**Biaxial strain in the (001) plane required for a target volume per atom in Pt3IrMo4 (Pmm2)**

This entry documents a search for the biaxial strain in the (001) plane at which Pt3IrMo4 (Pmm2) attains a volume per atom of 14.33 Å³ (tolerance 0.02 Å³), using LDA in GPAW. Calculations are available only at the following settings: -2.25, -1.5, -0.75 and 0 %.

Starting at 0 %, the value obtained is 14.46 Å³.

As stretching a crystal usually gives it more volume, and the value obtained so far was too high, the search continued with -1.5 %. The result was 14.18 Å³.

On a straight line through the last two results, the target lies at approximately -0.70 %. At -0.75 %, the closest available setting, the value is 14.32 Å³.

As the result falls within the tolerance, the search is complete.

The following table gives all runs described above, in the order in which they were made.

```
strain (%)  volume per atom (Å³)
0                          14.46
-1.5                       14.18
-0.75                      14.32
```